For AlBN2 (P3m1), we search for the biaxial strain in the (0001) plane that brings the volume per atom to 8.05 Å³. A result within 0.02 Å³ counts as a match. The method is PBEsol, and the program is VASP. The runs are limited to -3.6, -2.4, -1.2 and 0 %.

We start at 0 %. The result is 8.21 Å³. The result was too high, so the setting had to change. From physics, stretching a crystal usually gives it more volume. This points to −1.2 %, which gave 8.05 Å³. This is within the tolerance, and the search is finished.